For Al4AsP3 (P-43m), the volume per atom depends on biaxial strain in the (111) plane. The aim is a value of 21.348 Å³, within 0.030 Å³. The calculations are done with PBEsol in GPAW 26.7.0. The settings at which a calculation may be performed are restricted to -0.75, 0, +0.75 and +1.5 %.

A first calculation at 0 % gives 21.104 Å³. So far the result was too low. It is known that stretching a crystal usually gives it more volume. That pointed to +1.5 % as the next setting. The run gave 21.562 Å³. A straight line through the last two runs reaches the target at about +0.80 %. The nearest available setting is +0.75 %. It gives 21.332 Å³. The run at +0.75 % gives 21.332 Å³. This meets the target of 21.348 Å³. The search took three runs.